## Finding a crystal with a target ionisation energy among films with (11-20) faces

Among 15 films with (11-20) faces, we look for an ionisation energy of 5.28 eV, within 0.07 eV, by computing one candidate at a time with PBEsol in VASP. We list the band gap of all candidates, taken from earlier calculations, in the table below.

```
candidate	crystal structure	film	band gap (eV)
ZnSnTeSe(11-20)	R3m	4.1 Å	1.48
GaAgBrN(11-20)	R3m	5.0 Å	0.66
LiAlS2(11-20)	R3m	9.4 Å	2.02
Li2In2S3O(11-20)	–	8 Å, O at the surface	2.41
NaBeAs(11-20)	P6_3/mmc	5.7 Å	1.26
CuScO2(11-20)	–	10 Å, Sc at the surface	2.30
Mg2ZnO3(11-20)	P-3m1	4.5 Å	0.48
AlGaSbAs(11-20)	R3m	8.3 Å	0.75
In3As2N(11-20)	P3m1	4.0 Å	1.45
ScInSe3(11-20)	P6_3/mmc	4.3 Å	1.50
Zn2TeS(11-20)	P3m1	4.0 Å	2.94
MgCdS2(11-20)	R3m	6.1 Å	2.39
Zn4SeS3(11-20)	P3m1	3.8 Å	2.93
CdPb3S4(11-20)	R-3m	8.2 Å	1.46
Ga2InAs3(11-20)	P3m1	4.1 Å	1.51
```

For films with (11-20) faces, a larger band gap mostly goes with a higher ionisation energy in earlier results. We use this trend to choose the next candidate.

We start with NaBeAs(11-20) and obtain an ionisation energy of 4.52 eV. This is too low, so we turn to a crystal with a larger band gap: MgCdS2(11-20), with a band gap of 2.39 eV, gives 6.07 eV. A straight line through the last two results puts the target at a band gap of about 1.81 eV. Of the remaining candidates, LiAlS2(11-20) comes closest (2.02 eV) and gives 5.97 eV. A smaller band gap should lower the result, so we calculate In3As2N(11-20), with 1.45 eV, and find 5.29 eV. This crystal is therefore the one we look for, and the search ends.